### Setting the volume per atom of CdHgTeS (P3m1) by biaxial strain in the (0001) plane

This search finds the biaxial strain in the (0001) plane that gives CdHgTeS (P3m1) a volume per atom of 29.728 Å³, within 0.030 Å³. Each run is a PBEsol calculation in Quantum ESPRESSO. Calculations are available only at -1.5, -1, -0.5 and 0 %.

The first run, at -0.5 %, gives 29.544 Å³.

It is known that stretching a crystal usually gives it more volume. The value so far is too low, so the search continues with 0 %, which yields 29.727 Å³.

The value falls within the tolerance, and no further runs are needed.